Matching a target density within crystals with the cubic Laves structure

Goal: among 13 crystals with the cubic Laves structure, one with a density of 11.0 g/cm³, within 0.4 g/cm³. Candidates run one by one with PBE in VASP. Mean atomic mass is known for all candidates and listed here:

| candidate | mean atomic mass (u) |
|---|---|
| IrMo2 | 128.04 |
| Ta2Tl | 188.76 |
| Hg2Ru | 167.42 |
| MnRh2 | 86.92 |
| Si2I | 61.02 |
| LiRe2 | 126.45 |
| Ga2Mo | 78.47 |
| Cr2Tl | 102.79 |
| HgSb2 | 148.04 |
| TlMo2 | 132.09 |
| KZr2 | 73.85 |
| Al2Fe | 36.60 |
| Cu2Au | 108.02 |

For crystals with the cubic Laves structure, earlier results link a higher mean atomic mass mostly to a higher density, which guides the next choice.

Beginning with Cu2Au, the result is 12.9 g/cm³. The result is too high, so Ga2Mo follows, its mean atomic mass lower at 78.47 u. Result 8.6 g/cm³. By a straight line through the last two points, the target lies near 94.96 u in mean atomic mass. Cr2Tl (102.79 u) is nearest and gives 11.0 g/cm³. This is the crystal sought, found after three runs.